This entry searches 15 sheets that contain chlorine for an electron affinity of 2.04 eV. A deviation of 0.10 eV is accepted. Each candidate is calculated in turn with HSE06 in VASP 6.6.1. These calculations start from structures relaxed with PBE+D3(BJ). Each candidate has a band gap from earlier calculations. These values are collected in the table.

```
candidate	form	band gap (eV)
AlCl3	2 layers	6.795
MgCdBr2Cl2	single layer	4.922
InAgCl4	single layer	3.513
Mg2BrCl3	2 layers	6.762
ZrNCl	single layer	2.939
YScCl6	single layer	5.747
CdCl2	parallel, Cl over Cl	5.228
MgCdCl4	single layer	5.692
InClO	single layer	4.141
CuTe2Cl	2 layers	1.414
Al2Cu2Bi2S3Cl8	2 layers	2.263
Bi2PICl2	2 layers	1.608
CuCl	4 layers	3.755
LiBiCl4	single layer	3.837
HfTiN2Cl2	single layer	2.199
```

For sheets that contain chlorine, the band gap and the electron affinity tend to move in opposite directions. A larger band gap usually means a smaller electron affinity. The search uses this pattern. For MgCdBr2Cl2, the first candidate, the electron affinity is 3.20 eV. This is above the target. The next candidate should have a larger band gap. The choice is AlCl3 (6.795 eV), which gives 2.02 eV. This crystal meets the target of 2.04 eV. The search ends here.